The aim is to find the pressure at which ReMo3S8 (Imm2) has a volume per atom of 16.457 Å³, within 0.050 Å³. The volume per atom is calculated with PBE+D3(BJ) in VASP 6.6.1. Calculations are available only at 0, 1, 2 and 3 GPa.

At 0 GPa, the first run yields 17.155 Å³. It is known that pressure lowers the volume per atom. With the value so far too high, the search moves to 2 GPa, which yields 16.571 Å³.

The target is not yet reached in this direction. At 3 GPa, further on, the value is 16.339 Å³. Since 16.457 Å³ falls between the results for the neighbouring settings 2 GPa and 3 GPa, and neither result is within the tolerance, no setting is accepted. The closest is 2 GPa, with 16.571 Å³. A straight line through both results meets the target at about 2.5 GPa.

All runs from this section are summarized below in chronological order.

| pressure (GPa) | volume per atom (Å³) |
|---|---|
| 0 | 17.155 |
| 2 | 16.571 |
| 3 | 16.339 |